## Matching a target elastic constant C12 within crystals of space group R3m

Which of 10 crystals of space group R3m has an elastic constant C12 of 29.5 GPa, within 4.0 GPa? The elastic constant C12 is calculated for one candidate at a time with PET-OMat-S in UPET. The following values of volume per atom come from earlier calculations on the candidates.

```json
[
  {"candidate": "Hg2TeSe", "volume per atom (Å³)": 33.9},
  {"candidate": "ScTaPd2Pb2", "volume per atom (Å³)": 22.0},
  {"candidate": "Zr2W2C3", "volume per atom (Å³)": 12.8},
  {"candidate": "K4CdAsP", "volume per atom (Å³)": 38.2},
  {"candidate": "ZnAl3C3", "volume per atom (Å³)": 11.9},
  {"candidate": "Li4In2CoPd", "volume per atom (Å³)": 15.6},
  {"candidate": "Hf2Nb2N3", "volume per atom (Å³)": 12.8},
  {"candidate": "Zn2CuAuGe2", "volume per atom (Å³)": 17.8},
  {"candidate": "In2CS", "volume per atom (Å³)": 21.5},
  {"candidate": "VGa3O7", "volume per atom (Å³)": 12.5}
]
```

Among crystals of space group R3m, a larger volume per atom has mostly gone with a lower elastic constant C12 in earlier results, and the search uses this as a guide.

The calculation for ZnAl3C3, the first candidate, gives 127.0 GPa. The result is above the target. The next candidate, Hg2TeSe, has a larger volume per atom of 33.9 Å³ and gives 26.9 GPa. This crystal is the one that was looked for, so the search ends after two runs.